My aim was a crystal with a bulk modulus of 53 GPa, within 2 GPa, chosen from 10 crystals of space group R3m. I calculated each candidate's bulk modulus in turn with PET-MAD-S 1.6 in UPET. I started from earlier calculations, which provide the volume per atom of every candidate, as listed below.

```
candidate    volume per atom (Å³)
CdZnS2                      22.36
AlIn4As5                    27.26
Zn5Cd2S7                    21.14
TiTa3C3                     12.01
AlInP2                      23.03
GePb2C                      25.26
Si6SnC                      18.72
Al2In3As2P3                 24.57
Cd3HgTe3Se                  33.71
In7Sb2As4P                  29.76
```

In earlier results for crystals of space group R3m, a larger volume per atom is mostly paired with a lower bulk modulus. I used that pattern to decide which candidate to try.

The search opens with TiTa3C3, whose bulk modulus turns out to be 238 GPa. The value is too high, so the next candidate has a larger volume per atom: In7Sb2As4P, at 29.76 Å³, giving 52 GPa. That value is what I was looking for, so the search ends with this crystal.